The question addressed here is at which pressure the lattice parameter c of SrZrTi2O6 (P4/mmm) equals 7.607 Å to within 0.006 Å. Calculations with PBEsol in VASP 6.6.1 are used to answer it. The available runs are restricted to the settings 0, 4, 8 and 12 GPa.

Starting at 0 GPa, the calculation returns 7.649 Å.
It is known that pressure usually shortens the lattice parameters. With the present value too high, the appropriate next setting is 8 GPa, and it gives 7.562 Å.
A linear estimate from the last two runs places the target near 3.9 GPa. The closest setting available, 4 GPa, yields 7.604 Å.
The result agrees with the target of 7.607 Å within the tolerance, so no further run is needed.